The question is which pressure brings the lattice parameter a of NiSi3P4 (I-42m) to 5.117 Å, within 0.005 Å. Calculations with PBE in CP2K 2026.2 answer it. The available settings are 0, 2, 4 and 6 GPa. No others can be run.

First setting: 0 GPa. Result: 5.209 Å. The value so far is too high. It is known that pressure usually shortens the lattice parameters. This points to 4 GPa. The run there gave 5.145 Å.

Fitting a straight line to the last two points puts the target at about 5.7 GPa. The run at 6 GPa, the nearest option, gives 5.117 Å. This matches the target within the tolerance. The search ends here.